A series of PBEsol calculations in the unnamed plane-wave code was undertaken to establish the biaxial strain in the (010) plane at which the maximum zone-centre phonon frequency without LO shift of ZrTi3O8 (P2/m) lies within 3 cm⁻¹ of 825 cm⁻¹. It should be noted that results can be obtained only at -3, -2, -1 and 0 %.

The initial run was made at 0 % and produced 791 cm⁻¹. The starting setting was the most extreme one available. Its value fell short of the target. Settings on the far side do not exist, so the search moved the other way. With −1 %, the value is 808 cm⁻¹. On a straight-line estimate through the last two results, the target lies at about −2.0 %. The next run was therefore made at −2 %, the nearest possible setting, and gave 826 cm⁻¹. This value agrees with the target of 825 cm⁻¹ within the tolerance, and the search ends here.

The table below gives the complete record of runs, arranged in the order in which they were made.

\begin{tabular}{lr}
\hline
strain (\%) & max. phonon at Γ, no LO shift (cm⁻¹) \\
\hline
0 & 791 \\
-1 & 808 \\
-2 & 826 \\
\hline
\end{tabular}